Which of 9 germanium-doped crystals reaches a substitution energy of -0.321 eV, within 0.070 eV? MACE-MPA-0 calculations in MACE test one candidate at a time.

Each candidate's change in volume per atom, taken from earlier calculations:

```
candidate  crystal structure                      defect  change in volume (%)
AlInSbAs                 R3m  Ge-doped, cell of 28 atoms                  0.32
PdPtSi2                 P4mm  Ge-doped, cell of 32 atoms                  0.77
AlGaInAs3                 Cm  Ge-doped, cell of 24 atoms                  0.68
InN              zinc blende  Ge-doped, cell of 32 atoms                 -2.28
Rh2Bi           antifluorite  Ge-doped, cell of 24 atoms                 -2.28
AlIn5As6                  Cm  Ge-doped, cell of 24 atoms                  0.28
La3Sn4                  Cmcm  Ge-doped, cell of 28 atoms                 -1.25
Si5SnC6                   Cm  Ge-doped, cell of 36 atoms                  0.84
CaSiSnO5                C2/c  Ge-doped, cell of 32 atoms                  1.24
```

The choice is guided by earlier results for germanium-doped crystals: a larger change in volume per atom has mostly come with a higher substitution energy.

The first candidate, Ge-doped AlIn5As6, gives 0.852 eV. The result is too high. Next comes Ge-doped La3Sn4, whose change in volume per atom is smaller (-1.25 %). It gives -0.017 eV. This is too high. The next candidate should have a smaller change in volume per atom. Ge-doped InN, at -2.28 %, gives -0.323 eV. With this result the search has found its crystal, after three runs.